This section asks one question. What strain along [010] under uniaxial stress gives CdNiCl4 (C2/m) a volume per atom of 22.27 Å³, within 0.02 Å³? Runs with rVV10 in VASP settle it. The available settings are -2.4, -1.2, 0, +1.2 and +2.4 %. No others can be used.

The search begins at 0 %, with a result of 22.44 Å³. The current result is too high. Because stretching a crystal usually gives it more volume, the search turned to -2.4 %, which gave 22.20 Å³.

A linear estimate from the last two runs points to about -1.7 %. We run the closest setting, -1.2 %, and get 22.32 Å³. The search stops here with no match. The results for -2.4 % and -1.2 % enclose the target of 22.27 Å³, but neither is close enough. Of the two, -1.2 % is closer, with 22.32 Å³. A linear estimate puts the target at about -1.7 %.

The table below lists all runs in the order they were made.

| strain (%) | volume per atom (Å³) |
|---|---|
| 0 | 22.44 |
| -2.4 | 22.20 |
| -1.2 | 22.32 |